## Locating a crystal with a specified maximum atomic spin moment among films that contain germanium

This workflow searches 10 films that contain germanium for a maximum atomic spin moment of 3.359 μB, accepting results within 0.040 μB. Each candidate is calculated in turn with LDA in CP2K. Structural relaxation was carried out separately, using PBEsol, before the properties were calculated.

The density of states near the Fermi level of each candidate is known from earlier calculations and is listed below.

| candidate | crystal structure | film | DOS within 0.2 eV of the Fermi level (states/eV per atom) |
|---|---|---|---|
| FeGe(001) | P2_13 | 4.6 Å | 0.9 |
| Fe3Ge(111) | Cu3Au type | 4.1 Å | 1.1 |
| MnCoGe(11-20) | P6_3/mmc | 4.0 Å | 0.9 |
| MgMn2GaGe2(100) | – | 8 Å, Ga at the surface | 0.5 |
| MgMnGe(100) | P4/nmm | 3.8 Å | 0.7 |
| Fe5Ge3Sn2(10-10) | – | 7 Å, Sn at the surface | 0.8 |
| Fe5Si2Ge3(10-10) | – | 7 Å, Si at the surface | 0.7 |
| MgMn2InGe2(100) | – | 8 Å, In at the surface | 0.6 |
| MnFeGe2(100) | P2_1 | 4.6 Å | 0.7 |
| MnGe(001) | P2_13 | 4.7 Å | 0.6 |

The search draws on a trend seen in earlier results for films that contain germanium, where a higher density of states near the Fermi level mostly comes with a smaller maximum atomic spin moment.

For the first candidate, Fe3Ge(111), the result is 2.479 μB.

The last result is short of the target, so the search moves to Fe5Ge3Sn2(10-10), which has a lower density of states near the Fermi level (0.8 states/eV per atom). It returns 2.319 μB.

The rule of thumb fails for Fe5Ge3Sn2(10-10), whose result lies further from the target. The density of states near the Fermi level alone does not decide the outcome, and the search carries on. Since the value is too low, MgMn2InGe2(100) is tried next because of its lower density of states near the Fermi level of 0.6 states/eV per atom. Its result is 3.341 μB.

This is the crystal the search was looking for, so it ends here.